Target: a mean nearest-neighbour distance of 2.133 Å for Zn5CdO6 (P3m1), within 0.030 Å. Parameter: share of O replaced by S. Method: LDA in VASP. Runs are limited to 0, 33.3, 50, 83.3 and 100 %.

At 83.3 %, the calculated value is 2.229 Å. As the value is too high and one run gives no direction, a second calculation is performed at 50 %, with the result 2.058 Å. The search ends without a match. Between the adjacent settings 50 % and 83.3 % the result crosses the target of 2.133 Å, yet both results lie outside the tolerance. Best result: 2.058 Å, at 50 %. Estimated setting for 2.133 Å by linear interpolation: about 65 %.